We search among 11 crystals that contain hafnium for a crystal with a Fermi velocity of 6.070 ×10⁵ m/s, within 0.200 ×10⁵ m/s. We calculate the Fermi velocity for one candidate at a time with rev-vdW-DF2 in CP2K 2026.2. We list the known mean atomic mass of the candidates below.

```
candidate         mean atomic mass (u)
HfN (NiAs type)                     96
HfSiC2 (Pmm2)                       58
HfNbCN (P3m1)                       74
ZrHfCN (R3m)                        74
HfTeS (P3m1)                       113
Hf2Si (R-3m)                       128
HfTaGe2 (P4/mmm)                   126
HfTaCN (P3m1)                       96
HfTaB2 (P4/mmm)                     95
HfTeSe (P3m1)                      128
Hf2CN (R-3m)                        96
```

The choice of candidates follows a trend seen in earlier results for crystals that contain hafnium. In these, a higher mean atomic mass usually comes with a lower Fermi velocity.

HfNbCN comes first, with a calculated Fermi velocity of 4.874 ×10⁵ m/s.

The result lies below the target, which points to HfSiC2 with its lower mean atomic mass of 58 u. It yields 5.960 ×10⁵ m/s.

This crystal fulfils the criterion, which concludes the search.